The target was a density of states near the Fermi level of 0.104 states/eV per atom, with a tolerance of 0.020 states/eV per atom, and the candidates were 11 crystals that contain bromine. Each run used PBEsol in CP2K 2026.2 and covered a single candidate. From earlier calculations, the mean nearest-neighbour distance was available for all candidates, as shown here.

```
candidate,mean nearest-neighbour distance (Å)
In2Ni3PBr (R3m),2.34
KHgBr3 (cubic perovskite),3.00
TaCu2BrN2 (P-6m2),2.14
RbHgBr3 (cubic perovskite),3.01
Cu2PBr (R3m),2.26
Ni2SbBr (P-6m2),2.59
Ca2SnPBr3 (P4/mmm),2.93
Ni2AsBr (P-6m2),2.46
Bi2Sb2P3Br3 (Cm),2.65
PdSnBr6 (R-3),2.56
TlHgBr3 (cubic perovskite),2.98
```

Among crystals that contain bromine, earlier results showed that the density of states near the Fermi level was mostly lower where the mean nearest-neighbour distance was larger. The search followed this trend. Starting with PdSnBr6, we found a density of states near the Fermi level of 0.277 states/eV per atom. Being too high, the result led to the choice of Ca2SnPBr3, a crystal with a larger mean nearest-neighbour distance of 2.93 Å, which yielded 0.106 states/eV per atom. The value was close enough to 0.104 states/eV per atom, and the search stopped with this crystal.